**Selecting a crystal from crystals of two elements by its density**

In this protocol the density of 14 crystals of two elements is calculated one crystal after the other with PBE in the unnamed plane-wave code until one of them reaches 4.7 g/cm³ within 0.5 g/cm³.

The table below gives the known mean atomic mass of all candidates.

| candidate | structure | mean atomic mass (u) |
|---|---|---|
| SrTi | CsCl type | 67.74 |
| TiAl | Cmcm | 37.42 |
| B2Bi3 | P6/mmm | 129.71 |
| Al2Cl3 | R-3c | 32.06 |
| SiC3 | ReO3 type | 16.03 |
| La2O | P-6m2 | 97.94 |
| BO2 | cubic Laves | 14.27 |
| AlPd4 | P-43m | 90.53 |
| KOs3 | Fm-3m | 152.45 |
| Al3Ir2 | Fmmm | 93.08 |
| In2O | rutile | 81.88 |
| InAs | P4/mmm | 94.87 |
| Sn4Se3 | I-43d | 101.68 |
| WGe | Cmcm | 128.24 |

Earlier results for crystals of two elements show that those with a higher mean atomic mass mostly also have a higher density, and this guides the choice of the next candidate.

1. For Sn4Se3, with which the search opens, the result is 6.3 g/cm³.
2. The result is above the target, so we continue with In2O, a candidate with a lower mean atomic mass (81.88 u), and obtain 4.9 g/cm³.

This lies within the tolerance around the target of 4.7 g/cm³, so this crystal is the one sought, found after two runs.